Finding a given degree of spin polarisation near the Fermi level among crystals of two elements

The task is to find, among 9 crystals of two elements, one with a degree of spin polarisation near the Fermi level of 28.28 %, within 1.00 %. Candidates are calculated one by one with PBE+rVV10L in VASP 6.6.1. These calculations start from structures already relaxed with PBE. The following table gives the mean atomic mass, known in advance, for all candidates:

| candidate | structure | mean atomic mass (u) |
|---|---|---|
| TaMn | Cmmm | 117.9 |
| FeCu4 | R-3m | 62.0 |
| FeAu4 | R-3m | 168.7 |
| FeCo | Cmmm | 57.4 |
| MnGa | P4/mmm | 62.3 |
| FeCo | R-3m | 57.4 |
| FeCo | CsCl type | 57.4 |
| ScCo2 | cubic Laves | 54.3 |
| FePd4 | R-3m | 96.3 |

Earlier work on crystals of two elements links mean atomic mass to degree of spin polarisation near the Fermi level. A higher mean atomic mass mostly comes with a lower degree of spin polarisation near the Fermi level. The choice of candidates follows this.

FeCu4 is calculated first and gives 36.39 %. Above target. We move to a higher mean atomic mass and calculate FePd4, at 96.3 u. This gives 27.00 %. Below target. We move to a lower mean atomic mass and calculate MnGa, at 62.3 u. This gives 28.72 %. Its result lies within the tolerance of the target value, 28.28 %. This crystal is the one sought.